For AlAuCl4 (C2/m), the pressure is varied until the volume per atom comes within 0.2 Å³ of 21.8 Å³. All runs use PBE+D3(BJ) in VASP 6.6.1. Calculations can be run at 0, 1, 2, 3 and 4 GPa and at no other settings.

At 0 GPa, the first result is 23.1 Å³. A value that is too high calls for a change of setting. It is known that pressure lowers the volume per atom. This points to 1 GPa. With 1 GPa, the value is 21.8 Å³. The search ends here, after two runs. The result is within the tolerance.